### Screening crystals of four elements for a chosen effective electron mass

Goal: among 12 crystals of four elements, a crystal with an effective electron mass of 0.286 mₑ (within 0.040 mₑ). Each candidate was run singly with PBEsol in GPAW 26.7.0.

Values of minimum direct gap from earlier calculations, one per candidate:

```json
[
  {"candidate": "BaHf2PbS6 (P4/mmm)", "minimum direct gap (eV)": 0.786},
  {"candidate": "LiTl2BiCl6 (P4/mmm)", "minimum direct gap (eV)": 1.448},
  {"candidate": "Sc2AlInO6 (R3)", "minimum direct gap (eV)": 3.570},
  {"candidate": "MgCd5Se3S3 (Pm)", "minimum direct gap (eV)": 0.909},
  {"candidate": "TaInN2O (C2/m)", "minimum direct gap (eV)": 0.671},
  {"candidate": "ZnCd3Te2Se2 (Pm)", "minimum direct gap (eV)": 0.380},
  {"candidate": "Cs2CdPbI6 (Fm-3m)", "minimum direct gap (eV)": 1.609},
  {"candidate": "ZnCdC2O6 (R-3)", "minimum direct gap (eV)": 4.087},
  {"candidate": "YScBi2O6 (R3)", "minimum direct gap (eV)": 2.607},
  {"candidate": "NaSr2ClO6 (Fm-3m)", "minimum direct gap (eV)": 1.195},
  {"candidate": "Al3InHg2Se8 (C2)", "minimum direct gap (eV)": 1.265},
  {"candidate": "ZrTiPb2O6 (R3m)", "minimum direct gap (eV)": 2.692}
]
```

Previous results for crystals of four elements had shown that the effective electron mass was mostly larger where the minimum direct gap was larger. This was used to pick candidates. The search began with Al3InHg2Se8. Result: 0.137 mₑ. To bring the value up toward the target, a larger minimum direct gap was tried: LiTl2BiCl6, at 1.448 eV, which gave 0.189 mₑ. Below target, so the search went to YScBi2O6, whose minimum direct gap of 2.607 eV is larger. Result: 1.197 mₑ. A linear estimate gave a minimum direct gap of about 1.560 eV for the target. Among the remaining crystals, Cs2CdPbI6 (1.609 eV) came nearest. It gave 0.202 mₑ. The search ended without a match. The results so far and the rule guiding the search indicated that the wanted crystal should have a minimum direct gap between 1.609 eV and 2.607 eV, but none of the untried candidates fell in that range. The closest result was that of Cs2CdPbI6, at 0.202 mₑ.